Selecting from films that contain arsenic by ionisation energy

Target ionisation energy 4.862 eV, tolerance 0.030 eV, among 10 films that contain arsenic. Calculations one candidate at a time, PBE in VASP 6.6.1.

Earlier calculations give the following band gap for the candidates.

\begin{tabular}{lrrr}
\hline
candidate & crystal structure & film & band gap (eV) \\
\hline
Al3In2Sb4As(11-20) & R3m & 6.7 Å & 0.261 \\
Ga2SbAs(11-20) & P3m1 & 4.2 Å & 1.513 \\
Al3As2P(110) & – & 12 Å, P at the surface & 1.040 \\
In2B2AsP3(11-20) & – & 7 Å, As at the surface & 0.494 \\
Cd2AsBr(11-20) & P3m1 & 9.0 Å & 0.849 \\
GaIn2As2P(100) & Imm2 & 6.3 Å & 0.533 \\
Mg2As2O7(110) & C2/m & 10.3 Å & 3.144 \\
Al2GaAsN2(100) & P2\_1 & 5.2 Å & 1.524 \\
Al2GaAs3(100) & I-4m2 & 6.1 Å & 0.343 \\
In5As2P3(100) & I-4m2 & 8.6 Å & 0.961 \\
\hline
\end{tabular}

The choice of candidate relies on earlier results for films that contain arsenic, in which a larger band gap mostly came with a higher ionisation energy.

1. Starting with Al2GaAs3(100), the ionisation energy comes out as 5.241 eV.
2. A smaller band gap should lower the result. Candidate Al3In2Sb4As(11-20) (0.261 eV) gives 4.877 eV.

The target was 4.862 eV, and this crystal meets it. Search stopped after two runs.